Which of 11 crystals of space group I4/mmm comes to a density of 16.53 g/cm³, within 0.40 g/cm³, is found by calculating the candidates one after another with MACE-MPA-0 in MACE.

To guide the choice, the table below gives the mean atomic mass of each candidate, which is known in advance.

| candidate | mean atomic mass (u) |
|---|---|
| BaRu2P2 | 80.3 |
| Ta8Au | 182.7 |
| AgTe2Se | 110.5 |
| CsTi2P2 | 58.1 |
| Ba2Ti2S5O | 54.7 |
| Na4Li2MnCl8 | 29.6 |
| ZnPb2S3 | 96.0 |
| Gd2TeO2 | 94.8 |
| Hf2WC3 | 96.1 |
| NbPd7 | 104.7 |
| Ti2Pd | 67.4 |

Among crystals of space group I4/mmm, a higher mean atomic mass has mostly gone together with a higher density in earlier results, and the search makes use of this. We start with AgTe2Se. Its density is 6.95 g/cm³. The result is below the target. Turning to a crystal with a higher mean atomic mass, we pick Ta8Au (182.7 u) and get 16.65 g/cm³. The value now falls within the accepted range around the target, so this is the crystal the search was after.